I want the thickness of a hydrogen-capped film with (110) faces at which SiC (zinc blende) has a minimum direct gap of 2.8 eV, to within 0.1 eV. The runs are optB88-vdW calculations in CP2K. The geometries come from an earlier relaxation with PBE. My calculations are restricted to 6.2, 7.8, 9.3 and 10.9 Å, so the answer has to come from those runs.

First run at 9.3 Å: 2.3 eV. The value is below the target, but one point is not enough to know which way to go. At 7.8 Å I get 2.4 eV.

The value moved toward the target without reaching it, so I continue to 6.2 Å and get 2.7 eV. That is within the tolerance, so I stop here after three runs.